The search covers 11 films that contain lead, with the aim of finding an electron affinity of 3.36 eV (tolerance 0.03 eV). Candidates were calculated one after another with PBEsol in VASP 6.6.1. Earlier calculations give the following values of the band gap for the candidates.

| candidate | crystal structure | film | band gap (eV) |
|---|---|---|---|
| Li2MgPb(0001) | P6_3/mmc | 4.3 Å | 0.26 |
| SnPbOF2(100) | Pmmn | 8.0 Å | 2.61 |
| Pb2SeS(10-10) | R-3m | 3.7 Å | 0.55 |
| Pb3TeSeS(100) | I4mm | 4.4 Å | 1.32 |
| GeSnPbC(11-20) | P3m1 | 8.1 Å | 0.38 |
| Pb5Te3Se2(010) | C2/m | 6.3 Å | 0.99 |
| HgPbTeS(11-20) | R3m | 7.2 Å | 1.12 |
| Pb7Se2S5(010) | C2/m | 8.5 Å | 0.51 |
| GePb4Te4Se(11-20) | R3m | 4.4 Å | 0.96 |
| MgPbSeS(11-20) | R3m | 8.0 Å | 1.73 |
| Sn4Pb2Te3Se3(110) | P2/m | 11.3 Å | 0.22 |

Within films that contain lead, earlier results link a larger band gap to a smaller electron affinity in most cases. The candidates were chosen on this basis.

The search starts with GeSnPbC(11-20), which gives 4.14 eV. The result is too high. The next candidate, MgPbSeS(11-20), has a larger band gap (1.73 eV) and gives 3.35 eV. This crystal is the one sought, and the search ends after two runs.